Screening crystals that contain indium by maximum zone-centre phonon frequency without LO shift

The task is to find which of 12 crystals that contain indium has a maximum zone-centre phonon frequency without LO shift of 225.26 cm⁻¹, to within 20.00 cm⁻¹. We work through the candidates one by one. The calculations use MACE-MPA-0 in MACE.

Earlier calculations give the bulk modulus for each candidate. They are listed in the table below.

| candidate | structure | bulk modulus (GPa) |
|---|---|---|
| Al2GaInO6 | P-3m1 | 187.7 |
| In4Sb3P | Pmm2 | 44.2 |
| In2CdGeBi4 | I-42m | 31.5 |
| Ga2In3Sb5 | R3m | 43.9 |
| InPd5 | P-62m | 142.4 |
| In3Ag3Sb2 | Pmm2 | 39.4 |
| InCuO2 | P6_3/mmc | 109.0 |
| AlIn2P2N | P3m1 | 81.5 |
| GaIn5SbAs5 | P3m1 | 50.7 |
| ScInCu2O4 | P2/m | 119.6 |
| Sr2InPO6 | P4/mmm | 120.3 |
| Ga3In2As5 | C2 | 56.0 |

For crystals that contain indium, earlier results show that the bulk modulus and the maximum zone-centre phonon frequency without LO shift mostly rise together. So a higher bulk modulus points to a higher maximum zone-centre phonon frequency without LO shift. I chose candidates with this in mind.

1. The first candidate is In3Ag3Sb2. Its maximum zone-centre phonon frequency without LO shift comes out as 147.37 cm⁻¹.
2. That value is too low. We move to a higher bulk modulus and take GaIn5SbAs5, whose bulk modulus is 50.7 GPa. The result is 227.31 cm⁻¹.

This is within the tolerance of the target. So this is the crystal we were looking for.